Calculations with LC-ωPBE in the unnamed code serve to establish the strain along [100] under uniaxial stress at which Ba2LaNbO6 (C2/m) attains a volume per atom of 16.11 Å³, within 0.01 Å³. The available runs are restricted to the settings -2, -1, 0, +1 and +2 %.

The first run, at 0 %, gives 15.98 Å³. The last value was too low. Because stretching a crystal usually gives it more volume, the search continued at +1 %, where the value is 16.05 Å³. From the last two runs, a linear estimate puts the target at approximately +1.9 %. The next run is therefore at +2 %, the nearest setting available, and gives 16.12 Å³. The result agrees with the target of 16.11 Å³ within the tolerance, so no further run is needed.